Here we search for the share of Se replaced by S that gives GaIn2Se3 (single layer) a lattice parameter b of 19.787 Å, within 0.040 Å, using PET-MAD-S 1.6 in UPET. Keep in mind that runs can be done at 0, 33.3, 50, 83.3 and 100 % and nowhere in between.

We start at 50 % and get 20.031 Å.

The value is too high. With only one run we cannot yet tell which direction lowers it, so a second run follows at 83.3 %: 19.800 Å.

That is close enough to 19.787 Å, so we stop.